A target volume per atom of 11.692 Å³ for TaNbCo6 (P-6m2), within 0.040 Å³, is approached by varying the biaxial strain in the (0001) plane, with each run computed using PET-MAD-S 1.6 in UPET. Only the settings -2.4, -1.2, 0, +1.2 and +2.4 % were accessible to the calculations.

An initial run at +1.2 % yields 11.888 Å³. The value obtained so far was too high. Since stretching a crystal usually gives it more volume, the search was moved to 0 %, where 11.690 Å³ was obtained. The result falls within the tolerance, and the search was terminated at this point. An interpolated setting of about +0.01 % is obtained for a value of exactly 11.692 Å³.